We look for the thickness of a hydrogen-capped film with (010) faces that gives Si3Sn (Fmm2) a minimum direct gap of 1.783 eV, to within 0.070 eV, using PBEsol in VASP 6.6.1. The only settings we can calculate are 4.8, 9.6, 14.4 and 19.2 Å.

The run at 9.6 Å gives 0.871 eV. Too low so far, and the direction is unclear from a single run. We add a run at 4.8 Å: 1.829 eV. The value is close enough to 1.783 eV, so the search closes after two runs.